The question is which of 12 crystals of three elements has a mean nearest-neighbour distance of 2.71 Å, within 0.04 Å. We calculate the mean nearest-neighbour distance for one candidate at a time, with SCAN in VASP. The following table gives the known mean atomic mass of the candidates.

<table>
<tr><th>candidate</th><th>structure</th><th>mean atomic mass (u)</th></tr>
<tr><td>AlWO4</td><td>Cmmm</td><td>45.8</td></tr>
<tr><td>TiMo3N4</td><td>P2/m</td><td>49.0</td></tr>
<tr><td>Ge6Te5Se</td><td>Cm</td><td>96.1</td></tr>
<tr><td>LiAgO</td><td>half-Heusler</td><td>43.6</td></tr>
<tr><td>Ge5Sn2Pb3</td><td>I-4m2</td><td>122.2</td></tr>
<tr><td>TaWN2</td><td>P-6m2</td><td>98.2</td></tr>
<tr><td>Ga3InAs4</td><td>P-4m2</td><td>78.0</td></tr>
<tr><td>AlHO2</td><td>Pa-3</td><td>15.0</td></tr>
<tr><td>TiTaCo6</td><td>P4/mmm</td><td>72.8</td></tr>
<tr><td>Ga4SbN3</td><td>P-43m</td><td>55.3</td></tr>
<tr><td>Al2GaN3</td><td>P3m1</td><td>27.6</td></tr>
<tr><td>TiCO4</td><td>Cmmm</td><td>20.6</td></tr>
</table>

For crystals of three elements, earlier results indicate that the mean nearest-neighbour distance is mostly larger when the mean atomic mass is higher. The next candidate is chosen with this in mind. The first candidate is AlHO2. Its mean nearest-neighbour distance comes out as 1.37 Å. We are below the target and go to a higher mean atomic mass: the calculation for Ge5Sn2Pb3, with a mean atomic mass of 122.2 u, yields 2.70 Å. This crystal is therefore the one we were looking for, and the search ends after two runs.